Finding the biaxial strain in the (0001) plane that gives GaInP2 (P3m1) a chosen volume per atom

The question is at which biaxial strain in the (0001) plane the volume per atom of GaInP2 (P3m1) reaches 23.08 Å³, within 0.06 Å³. Calculations with PET-OMat-S in UPET are used to answer it. No settings other than -1.6, -0.8, 0, +0.8 and +1.6 % can be run.

The search begins at 0 %, which yields 23.65 Å³. The value so far is too high. It is known that stretching a crystal usually gives it more volume. The next run therefore uses −0.8 %, which gives 23.35 Å³. Fitting a straight line through the last two runs suggests about −1.52 %. At −1.6 %, the nearest available setting, the value is 23.06 Å³. With this value the target is reached within the tolerance. The search is complete.